**Finding the pressure that gives GaCuO2 (Cmc2_1) a chosen volume per atom**

I want to find the pressure at which GaCuO2 (Cmc2_1) has a volume per atom of 11.24 Å³, within 0.05 Å³. For this I use PET-OMat-S in UPET. My calculations are limited to the following settings: 0, 2.5, 5, 7.5 and 10 GPa.

To start, I take 0 GPa and get 12.01 Å³. The current result is too high. I use the fact that pressure lowers the volume per atom, so 2.5 GPa is the natural next step. It gives 11.72 Å³. A straight line through the last two runs reaches the target at about 6.6 GPa. The nearest setting available is 7.5 GPa, which gives 11.27 Å³. That meets the target 11.24 Å³ within the tolerance, and I stop.